Among 11 crystals that contain cobalt, I looked for one with a maximum zone-centre phonon frequency without LO shift of 316.5 cm⁻¹, give or take 7.0 cm⁻¹. Each candidate was calculated separately with PBEsol in the unnamed code.

Here are the candidates with their known mean atomic mass:

| candidate | structure | mean atomic mass (u) |
|---|---|---|
| TaCo5 | C2/m | 79.27 |
| Co3Ni2Si10 | C2/m | 38.34 |
| Al2CoAg | P4/mmm | 55.19 |
| CoAgO2 | P6_3/mmc | 49.70 |
| Mn4FeCo3 | P4/mmm | 56.55 |
| TaCo2Rh | P4/mmm | 100.43 |
| FeCoRuSi | F-43m | 60.98 |
| Al5CoRu4 | P4/mmm | 59.81 |
| CoNiS2 | R-3m | 45.44 |
| Al3CoNiCu | Cmcm | 43.69 |
| CoAg | WC type | 83.40 |

Among crystals that contain cobalt, the earlier data show mean atomic mass and maximum zone-centre phonon frequency without LO shift mostly moving in opposite directions: a higher mean atomic mass usually means a lower maximum zone-centre phonon frequency without LO shift. The choice of candidates follows that.

1. First up: Co3Ni2Si10, with a maximum zone-centre phonon frequency without LO shift of 412.6 cm⁻¹.
2. That's above the target. Next is Al2CoAg, whose mean atomic mass is higher at 55.19 u, and it gives 352.5 cm⁻¹.
3. A straight-line fit to the last two points suggests a mean atomic mass of about 65.28 u. That makes FeCoRuSi (60.98 u) the best remaining pick, and it comes out at 314.0 cm⁻¹.

It's within the tolerance, so this is the one. Total: three runs.